**Which of the crystals that contain potassium has the effective hole mass we want?**

The task is to find, among 15 crystals that contain potassium, a crystal whose effective hole mass is 1.46 mₑ within 0.08 mₑ. I run PBE in VASP 6.6.1 for one candidate after another. For each candidate, the band gap is known from earlier work, and I collect the values in the following table.

```
candidate            band gap (eV)
K2Sn2O3 (R-3m)               1.233
KLi7O4 (P-43m)               3.876
KYTi2O6 (P4/mmm)             1.612
K3NbAg6P2S12 (I222)          1.160
K2SnI6 (P4/mnc)              0.664
KBH4 (F-43m)                 6.192
KTlI2 (P-3m1)                2.972
KInSe2 (I-42d)               1.401
K2Pb2SbP (P3m1)              0.302
KIO3 (R3m)                   2.546
CsKSn2I6 (P4/mmm)            0.479
KZr2BiO6 (Amm2)              3.379
KAgBr2 (P4/mmm)              0.774
K3NaH4 (Pmmm)                2.850
K3GaSe3 (P2_1/c)             2.059
```

I choose the candidates using a trend from earlier results: among crystals that contain potassium, the effective hole mass is mostly larger where the band gap is larger.

1. For K3GaSe3, the first candidate, I get an effective hole mass of 2.00 mₑ.
2. Too high. The next candidate should have a smaller band gap, so I pick K3NbAg6P2S12 (1.160 eV), which gives 0.60 mₑ.
3. The last two results, joined by a straight line, point to a band gap of about 1.712 eV. I pick KYTi2O6, the nearest remaining candidate with 1.612 eV, which gives 1.43 mₑ.

With this result I have found the crystal I was looking for.